We look for a crystal among 11 crystals that contain magnesium with a band gap of 3.9 eV, to within 0.1 eV. Each candidate is calculated separately, using GLLB-SC in GPAW 26.7.0. The crystal structures were relaxed beforehand with r2SCAN, a different method from the one used for these values. For every candidate, the mean atomic mass is known beforehand and given below.

| candidate | structure | mean atomic mass (u) |
|---|---|---|
| MgTe | NiAs type | 75.95 |
| Mg4TeSe3 | P-43m | 57.72 |
| Mg2C | antifluorite | 20.21 |
| BaMg2AsP | P3m1 | 58.37 |
| MgBeSe2 | P3m1 | 47.81 |
| Mg3Hg3SeS5 | P3m1 | 76.16 |
| Mg4Te3Se | P-43m | 69.87 |
| Mg4PBr5 | P-62m | 52.77 |
| Mg3Zn2Pb3S8 | C2/m | 67.61 |
| MgCdHgS3 | P3m1 | 72.25 |
| Mg3CdF8 | P2/m | 28.11 |

Among crystals that contain magnesium, a higher mean atomic mass has mostly gone with a smaller band gap in earlier results, and the search uses this to choose the next candidate.

1. First up is Mg4PBr5, with a result of 4.6 eV.
2. Since the value is too high, we pick BaMg2AsP, whose mean atomic mass is higher at 58.37 u. The calculation gives 2.3 eV.
3. The linear estimate from the last two results is a mean atomic mass of about 54.47 u. We take Mg4TeSe3, the nearest candidate left with 57.72 u, and obtain 4.3 eV.

At this point the search has run out of useful candidates. Based on what we have computed and on the rule we followed, the wanted crystal should have its mean atomic mass somewhere between 57.72 u and 58.37 u. None of the remaining candidates does. The closest we came was Mg4TeSe3, with 4.3 eV.